Among 10 crystals that contain zinc, I looked for one with a formation energy of −0.92 eV/atom, within 0.08 eV/atom, calculating one at a time with revPBE in SIESTA. Here is the mean nearest-neighbour distance for each candidate, taken from earlier calculations:

| candidate | structure | mean nearest-neighbour distance (Å) |
|---|---|---|
| ZnCd3O4 | Pm-3m | 2.365 |
| SrTaZnO4 | I4mm | 2.046 |
| Mg3ZnCd2O6 | C2/m | 2.169 |
| Mg2ZnCdSe4 | Pm | 2.577 |
| ZnPbS2 | P3m1 | 2.543 |
| ZnSiP2 | Ama2 | 2.290 |
| Zn5Pb | R32 | 2.715 |
| ZnSiO3 | C2/m | 1.789 |
| Na2Zn | I4/mcm | 3.073 |
| ZnS | rock salt | 2.589 |

For crystals that contain zinc, previous results suggest that the mean nearest-neighbour distance and the formation energy mostly rise together. Candidates with a larger mean nearest-neighbour distance should therefore have a higher formation energy, and I chose on that basis.

1. Mg3ZnCd2O6 came first and gave −1.78 eV/atom.
2. The value was below the target. Going to a larger mean nearest-neighbour distance meant Mg2ZnCdSe4, at 2.577 Å, which gave −0.97 eV/atom.

That puts it within the tolerance, so I stopped the search with this crystal.